**Density of GaIn3Se3S (P3m1) and the pressure required for a given value**

At what pressure does the density of GaIn3Se3S (P3m1) reach 5.33 g/cm³, within 0.03 g/cm³? Calculations with r2SCAN+D3(BJ) in VASP are used to answer this. Runs can be performed only at 0, 1, 2 and 4 GPa.

Starting at 0 GPa, one obtains 5.15 g/cm³. The value so far is too low. Since pressure raises the density, the next setting is 1 GPa, which gives 5.32 g/cm³. The target of 5.33 g/cm³ is met at 1 GPa, with 5.32 g/cm³, after two runs.